### Matching a wanted longitudinal speed of sound among crystals of space group R3 that contain oxygen

Using SevenNet-l3i5 in SevenNet 0.13.0, I searched 12 crystals of space group R3 that contain oxygen for a longitudinal speed of sound of 4.1 km/s, within 0.1 km/s, one calculation at a time.

Each candidate's mean atomic mass was available before the search:

| candidate | mean atomic mass (u) |
|---|---|
| ScTiRuBiO6 | 49.89 |
| Al2Ga5BiO12 | 40.18 |
| Al3InO6 | 29.18 |
| CaSc2TiO6 | 27.39 |
| CdBiO3 | 73.88 |
| MgIn2GeO6 | 42.26 |
| Co3NiO6 | 33.15 |
| LiTa2AuO6 | 66.18 |
| ScFeBi2O6 | 61.48 |
| ZnCdGeSnO6 | 46.51 |
| MgHgGeSnO6 | 51.22 |
| Sc2AlBiO6 | 42.19 |

Earlier results for crystals of space group R3 that contain oxygen show that those with a higher mean atomic mass mostly have a lower longitudinal speed of sound, and I used this to guide my choice.

1. I started with Co3NiO6, which gives 6.1 km/s.
2. The value is too high, so the next candidate has a higher mean atomic mass: MgHgGeSnO6, at 51.22 u, giving 5.2 km/s.
3. A linear estimate points to a mean atomic mass of roughly 73.31 u. Among the remaining crystals, CdBiO3 is closest at 73.88 u, and its result is 4.1 km/s.

This crystal fits the target of 4.1 km/s, and I stopped there after three runs.